# Biaxial strain in the (0001) plane required for a target static permittivity in Al2GaInO6 (R3)

Calculations with PBE in VASP 6.6.1 were used to find the biaxial strain in the (0001) plane at which the static permittivity of Al2GaInO6 (R3) came to 14.4, to within 0.1. Runs were available for 0, +1, +2 and +3 %, and only for these.

Starting at 0 %, the calculation returned 13.7.

With the first run at the end of the range and its value too low, only one direction was left to search. The run at +1 % followed and returned 14.4.

With 14.4 at +1 %, the target of 14.4 was met. In total, two runs were made.